The minimum direct gap of ZrCoBi (half-Heusler) as a function of biaxial strain in the (110) plane

The question here: at what biaxial strain in the (110) plane does the minimum direct gap of ZrCoBi (half-Heusler) reach 1.080 eV, within 0.030 eV? We answer it with LDA calculations in FLEUR. The structures used here had already been relaxed with r2SCAN. In this set of calculations, runs are possible at 0, +1.5, +3 and +4.5 % and nowhere in between.

The first run, at 0 %, gives 1.713 eV. We started at the edge of the range and landed too high. From here the search can only go one way, so we try +1.5 %. This gives 1.534 eV. A straight line through the last two runs reaches the target at about +5.3 %. The nearest available setting is +4.5 %, and it gives 1.098 eV. That is within the tolerance, so the search ends here after three runs.